# The pressure at which LiFeS2O8 (C2/m) reaches a given band gap

The target is a band gap of 0.446 eV for LiFeS2O8 (C2/m), within 0.010 eV. The setting to vary is the pressure. Each run uses PBE in GPAW 26.7.0. All structures had been relaxed with PBEsol first. That is a different method from the one used here. The available settings are 0, 2, 4 and 6 GPa, and no others.

The first run is at 0 GPa. It gives 0.555 eV.
The first value was too high, and it came from an end setting. Only one direction is open. The next run uses 4 GPa and gives 0.383 eV.
From the last two runs, a straight line puts the target at about 2.5 GPa. The nearest setting is 2 GPa. There we get 0.448 eV.
This is within the tolerance. The search ends.